We want to find, among 15 crystals that contain sulfur, a crystal whose minimum direct gap is 0.52 eV, allowing 0.08 eV. The minimum direct gap is calculated for one candidate after another with revTPSS in VASP. The structures used here were not relaxed with the same method. They had been relaxed earlier with PBE.

Each candidate's mean atomic mass is known in advance. Here they are.

| candidate | structure | mean atomic mass (u) |
|---|---|---|
| SnPbTeS | R3m | 121.4 |
| Cd4TeS3 | Amm2 | 84.2 |
| AlGaIn2S6 | R3 | 51.9 |
| CdHgS2 | Pmn2_1 | 94.3 |
| Mg3ZnSe3S | R3m | 50.9 |
| Mg2Zn3Se2S3 | R3m | 49.9 |
| BaSrSO | R3m | 68.3 |
| ZnPb3Se3S | R3m | 119.5 |
| BaCdSO | R3m | 74.4 |
| Cd3TeSeS | Imm2 | 96.0 |
| Mg3Cd3Se2S4 | P3m1 | 58.0 |
| ZnCdSeS | I2_12_12_1 | 72.2 |
| Cd6Te2SeS3 | P31m | 92.1 |
| CuHgSBr | Pmma | 94.0 |
| ZnS | P6_3mc | 48.7 |

We are guided by earlier results for crystals that contain sulfur, in which those with a higher mean atomic mass mostly show a smaller minimum direct gap.

1. Our first choice is ZnCdSeS. The result is 1.20 eV.
2. We are above the target, so we move to a higher mean atomic mass and take CuHgSBr (94.0 u). The result is 0.57 eV.

The search is complete after two runs, since this crystal meets the requirement.